Calculations with PET-MAD-S 1.6, run in UPET, are made one candidate at a time to find which of 9 crystals of space group Im-3m that contain magnesium reaches a bulk modulus of 29 GPa, within 2 GPa.

Earlier calculations give the formation energy for every candidate, as shown in the table.

```
candidate  formation energy (eV/atom)
La4Mg3Zn                        -0.15
Li3Mg5                          -0.04
Mg4AgAu3                        -0.52
Mg3ScAg4                        -0.20
La4MgZn3                        -0.24
Li7Mg                           -0.01
Mg4Ag3Au                        -0.33
LiMg7                           -0.01
MgSc3Ag4                        -0.22
```

Earlier results for crystals of space group Im-3m that contain magnesium show that those with a higher formation energy mostly have a lower bulk modulus. This guides the choice of candidates. First in line is Mg4Ag3Au, with a calculated value of 73 GPa. To bring the value down, the search moves to a higher formation energy. With -0.01 eV/atom, Li7Mg is chosen, and it gives 14 GPa. A linear estimate based on the last two results points to a formation energy of about -0.09 eV/atom, and Li3Mg5, the nearest remaining candidate at -0.04 eV/atom, yields 30 GPa. This is the crystal that was sought, and no further candidates need to be checked.